**Looking among crystals of space group P-6m2 that contain nitrogen for a set Fermi velocity**

One at a time, 9 crystals of space group P-6m2 that contain nitrogen are calculated with optB86b-vdW in VASP 6.6.1 until one has a Fermi velocity of 5.606 ×10⁵ m/s, within 0.060 ×10⁵ m/s.

Earlier calculations give the mean nearest-neighbour distance of each candidate, as listed below.

```
candidate  mean nearest-neighbour distance (Å)
BSbN2                                     1.98
VMoN2                                     2.10
TaVN2                                     2.12
NbVN2                                     2.11
CuSiN2                                    1.78
HgSiN2                                    1.99
CdSiN2                                    1.96
ZnGeN2                                    1.89
ZnSnN2                                    2.00
```

In earlier results for crystals of space group P-6m2 that contain nitrogen, the Fermi velocity was mostly lower where the mean nearest-neighbour distance was larger. This rule, limited to crystals of space group P-6m2 that contain nitrogen, informs the selection.

The first candidate is TaVN2, with a Fermi velocity of 2.898 ×10⁵ m/s. That is too low, so next comes a crystal with a smaller mean nearest-neighbour distance: CuSiN2, at 1.78 Å. It gives 5.615 ×10⁵ m/s. This crystal is the one sought. The search is complete after two runs.